We want to find the share of Ge replaced by C at which Si4Ge3Sn (P3m1) has a density of states near the Fermi level of 0.274 states/eV per atom, give or take 0.010 states/eV per atom. To get there we run LDA calculations in CP2K 2026.2. These calculations use structures that were relaxed with a different method, PBE. The settings we can run are 0, 33.3, 50, 83.3 and 100 %, and those are the only ones available to us.

The first run is at 83.3 %, and it gives 0.243 states/eV per atom. The result is too low, and we need a second point to know which way to move. At 33.3 % we get 0.155 states/eV per atom. That step went the wrong way, so we go to the other side, to 100 %. It gives 0.270 states/eV per atom. This is close enough to 0.274 states/eV per atom, and we can stop after three runs.